### Finding a suitable volume per atom among crystals that contain zirconium

Which of 16 crystals that contain zirconium has a volume per atom of 8.41 Å³, within 0.60 Å³? The volume per atom was calculated for one candidate at a time with PBEsol in VASP.

Each candidate is listed below together with its known mean atomic mass.

| candidate | structure | mean atomic mass (u) |
|---|---|---|
| ZrSnSe4 | Cmmm | 88 |
| Zr3Hf2Ga | P-6m2 | 117 |
| ZrCu2PbS4 | Pm | 69 |
| SrCaZr2O6 | Cmmm | 41 |
| ZrCd2 | P6_3/mmc | 105 |
| ZrS | zinc blende | 62 |
| BaZr2PbO6 | Pm | 62 |
| Zr2TiTaSi4 | Pm | 65 |
| ZrGe3O8 | Pmmm | 36 |
| Zr4H3F | I-42m | 48 |
| Zr6ZnCu | Pm-3 | 85 |
| ZrNbC2 | P-3m1 | 52 |
| Sc2Zr2O7 | Fd-3m | 35 |
| Zr3Hf2Al | R32 | 110 |
| ZrNbH4 | R-3m | 31 |
| ZrSnTe4 | P-4m2 | 120 |

Among crystals that contain zirconium, a higher mean atomic mass has in earlier results mostly gone together with a larger volume per atom, and the search makes use of this. The search begins with Zr3Hf2Ga, which gives 21.22 Å³. To lower the result, a candidate with a lower mean atomic mass is needed. Zr4H3F, at 48 u, gives 13.49 Å³. The value lies above the target. Sc2Zr2O7, whose mean atomic mass is lower at 35 u, is therefore calculated next and gives 11.91 Å³. As the result exceeds the target, the search moves to a lower mean atomic mass. The next candidate, ZrNbH4 (31 u), yields 8.30 Å³. This is the crystal that was looked for, and the search concludes after four runs.